The aim is to find the strain along [110] under uniaxial stress at which the mean nearest-neighbour distance of SrSnBi2 (I4/mmm) reaches 3.4219 Å within 0.0010 Å. Each run uses PBEsol in VASP 6.6.1. Only the settings -1.6, -0.8, 0, +0.8 and +1.6 % are available for calculation.

Starting at −0.8 %, the result is 3.3944 Å. The last result was too low. The relevant physical fact is that stretching a crystal usually moves its atoms apart. Accordingly, +0.8 % was chosen next. This run gave 3.4256 Å. The results at −0.8 % and +0.8 % bracket the target. A run at 0 %, between them, gives 3.4219 Å. The target is met within the tolerance. The search ends with this run.